Search for the share of Ag replaced by Cu that brings the mean nearest-neighbour distance of AgBr (rock salt) to 2.698 Å, within 0.010 Å. The values are calculated with PET-OMAD-S in UPET. Only the following settings are available: 0, 25, 50, 75 and 100 %.

Start at 25 %. Result: 2.796 Å. The result exceeds the target. To find the direction, a second run is made at 75 %. Result: 2.697 Å. That meets the tolerance, and the search stops after two runs.